Dependence of the mean nearest-neighbour distance of LiSbTe2 (P-3m1) on strain along [0001] under uniaxial stress

At what strain along [0001] under uniaxial stress does LiSbTe2 (P-3m1) have a mean nearest-neighbour distance of 3.025 Å, within 0.001 Å? Calculations with MACE-MPA-0 in MACE 0.3.16 answer this. Of all possible settings, only -3, -2, -1 and 0 % are covered by calculations.

At 0 %, the starting point, the result is 3.046 Å. Given that stretching a crystal usually moves its atoms apart, and that the present result is too high, the search continues with -1 %. The value there is 3.038 Å. A straight line through the last two runs reaches the target at about -2.6 %. The nearest available setting is -3 %, which gives 3.025 Å. That result meets the target of 3.025 Å within the tolerance, so no further runs are needed.